Progress on matching a set mean nearest-neighbour distance among crystals of space group I-4

Which of 14 crystals of space group I-4 has a mean nearest-neighbour distance of 2.51 Å, within 0.04 Å? To answer this, we calculated the mean nearest-neighbour distance of the candidates one at a time, with PET-OMAD-S in UPET. For each candidate we already had the mean atomic mass, as shown in the following table.

```
candidate   mean atomic mass (u)
BaSrMo2O8                   45.4
SiO2                        20.0
SnPbS4                      75.7
Al2CdSe4                    68.9
WMoPb2O8                    68.5
Cu2ZnSnSe4                  78.4
Zn2SiSnSb4                  95.6
SrMo2PbO8                   51.2
ZrZnCu2Se4                  74.9
Li2CuPS4                    29.6
ZnCu2PbS4                   66.0
CdSO4                       34.7
GaPO4                       27.4
ZnCu2SiSe4                  67.1
```

Among crystals of space group I-4, a higher mean atomic mass has generally gone together with a larger mean nearest-neighbour distance in earlier results, so the search was steered accordingly. The search opened with WMoPb2O8, which gave 1.92 Å. That was lower than wanted, so the search continued with Cu2ZnSnSe4, which has a higher mean atomic mass at 78.4 u. Its result was 2.42 Å. The result was too low. We therefore chose a candidate with a higher mean atomic mass, Zn2SiSnSb4 with 95.6 u, and obtained 2.63 Å. No crystal matching the target of 2.51 Å was found. According to the rule that steered the search and the values computed so far, the wanted crystal would have a mean atomic mass somewhere between 78.4 u and 95.6 u, and the untried candidates all lie outside this window. The result closest to it was Cu2ZnSnSe4's, at 2.42 Å, after three runs in all.